The pressure at which H5C9SClO (P-1) attains a specified change in volume per atom

This brief records a search for the pressure that brings the change in volume per atom of H5C9SClO (P-1) to −5.2 %, to within 0.5 %, using MACE-MPA-0+D3(BJ) as implemented in MACE. The runs were restricted to 1, 2, 3 and 4 GPa, and no other settings can be evaluated.

Starting at 2 GPa, the value obtained is −9.7 %. The first value lies below the target. To determine which way to proceed, a second calculation is made at 3 GPa, giving −13.3 %.

The straight line through the previous two results meets the target at about 0.8 GPa. Taking the nearest available setting, 1 GPa, the value obtained is −5.4 %. This meets the target within the tolerance. The search concludes after three runs.